### Tuning the in-plane stress of Sb (R-3m): a search over biaxial strain in the (10-10) plane

To find the biaxial strain in the (10-10) plane giving Sb (R-3m) an in-plane stress of 0.658 GPa (tolerance 0.100 GPa), a series of PBEsol calculations was carried out in Quantum ESPRESSO 7.5. Calculations are available only at -2, -1, +1 and +2 %.

A first run at +2 % yields 1.317 GPa. At this stage the result is too high. It is known that more stretching needs more tensile stress, so the search moved to +1 %, which gave 0.690 GPa. The result is within the tolerance, and no further runs are needed.